Runs in the unnamed plane-wave code with r2SCAN are used to find the biaxial strain in the plane normal to [001] at which the shortest interatomic distance of Cu (fcc) comes to 2.515 Å, to within 0.001 Å. The available settings are 0, +0.5, +1, +1.5, +2.5 and +3 %, and no others.

A first run is made at 0 %. It gives 2.529 Å. Since the first run sat at the edge of the available settings and its value was too high, the remaining settings all lie on one side. Of these, +1 % is tried next and gives 2.524 Å.

Drawing a straight line through the last two results puts the target near +2.80 %. At +3 %, the nearest available, the value is 2.512 Å. On a linear estimate the target lies at about +2.50 %. The nearest setting that can be used is +2.5 %. It gives 2.515 Å. This is close enough, and the search ends.